Locating a wanted maximum zone-centre phonon frequency without LO shift among crystals of two elements

This entry searches 14 crystals of two elements for a maximum zone-centre phonon frequency without LO shift of 510.05 cm⁻¹ within 20.00 cm⁻¹, calculating one candidate at a time by r2SCAN in the unnamed plane-wave code. For each candidate, the table gives its bulk modulus from earlier calculations.

```
candidate    structure  bulk modulus (GPa)
TaN           wurtzite                 264
NiO           P4_2/mmc                 215
SiSn         rock salt                  74
Nb3Al5          P4/mmm                 143
InPt3       Cu3Au type                 219
LaAg         CsCl type                  55
TiAl3       Cu3Au type                 116
LaP          rock salt                  76
LuAu         CsCl type                 106
InAs         NiAs type                  70
Al2Ru             Fddd                 184
AlIn              R-3m                  52
GaAs         NiAs type                  79
CuS        zinc blende                  93
```

The choice is guided by a trend seen earlier for crystals of two elements. Where the bulk modulus is higher, the maximum zone-centre phonon frequency without LO shift is mostly higher as well.

I start with Nb3Al5 and obtain 335.34 cm⁻¹. The result stays under the target, so the next candidate should have a higher bulk modulus. For NiO, with 215 GPa, I get 704.88 cm⁻¹. The linear estimate through the last two points is a bulk modulus of 177 GPa. The nearest candidate still open is Al2Ru, with 184 GPa. The result is 476.35 cm⁻¹. After three runs, I have not found a suitable crystal. The results and the search rule place the bulk modulus of the wanted crystal between 184 GPa and 215 GPa, and no candidate left untried lies in that interval. The nearest value I obtained was 476.35 cm⁻¹, for Al2Ru.